The 12 crystals of space group Cm are searched for a band gap of 1.001 eV, within 0.070 eV, by calculating one candidate at a time with LDA in GPAW. Before these calculations, each structure was relaxed with r2SCAN.

Already known for all candidates is the mean atomic mass:

```
candidate     mean atomic mass (u)
Al2InSbP2                    58.75
GaIn3Te2S4                   79.76
Si2Ge7Sn3                    76.73
ReW3O12                      58.11
Al2SiGeO7                    24.24
MgZn2CdS4                    49.46
Mg2In2CdSiO8                 39.05
MgZn2CdSeS3                  55.33
AlGa2InSb4                   96.04
Ga2InP3                      57.86
AlNiAg3                      81.86
Mg3Zn2CdO6                   34.34
```

In earlier results for crystals of space group Cm, the band gap is mostly smaller where the mean atomic mass is higher. Candidates are chosen accordingly.

1. The first candidate is MgZn2CdSeS3, with a band gap of 1.531 eV.
2. To bring the value down, Al2InSbP2 with a higher mean atomic mass (58.75 u) is calculated next: 1.006 eV.

The result is within the tolerance, and this crystal is the one sought.